Which of 12 crystals that contain germanium has an effective hole mass of 0.521 mₑ, within 0.100 mₑ? The effective hole mass is calculated with r2SCAN in VASP, one candidate at a time.

The following table gives each candidate with its band gap, taken from earlier calculations.

| candidate | structure | band gap (eV) |
|---|---|---|
| HfGeO4 | I-4m2 | 3.59 |
| Cs2GeSnBr2Cl4 | I4/mmm | 0.68 |
| Ge6SnPbTe8 | Cm | 0.64 |
| YGe3H3O6 | R3m | 2.40 |
| Ge2PN3 | P2_1 | 1.11 |
| SiGeS2O2 | C2 | 3.14 |
| Ag2GePbO4 | Ama2 | 1.74 |
| Zr2SiGeO8 | I-4m2 | 5.22 |
| TiSi2GeO8 | Immm | 2.14 |
| HfGeSn2N4 | Cm | 1.46 |
| SiGe8Sn | Cm | 0.30 |
| Zr6TiGeO16 | C2 | 4.00 |

For crystals that contain germanium, earlier results indicate that the effective hole mass is mostly larger where the band gap is larger. The choice of candidates follows this. Starting with Ag2GePbO4, the result is 2.496 mₑ. Being above the target, this calls for a smaller band gap. SiGe8Sn, at 0.30 eV, gives 0.048 mₑ. A straight line through the last two results puts the target at a band gap of about 0.58 eV. Of the remaining candidates, Ge6SnPbTe8 comes nearest (0.64 eV) and gives 0.218 mₑ. A linear estimate from the last two results places the target near a band gap of 1.25 eV. The closest remaining candidate is Ge2PN3, at 1.11 eV, with 0.565 mₑ. This crystal satisfies the tolerance and is the one looked for, and the search concludes after four runs.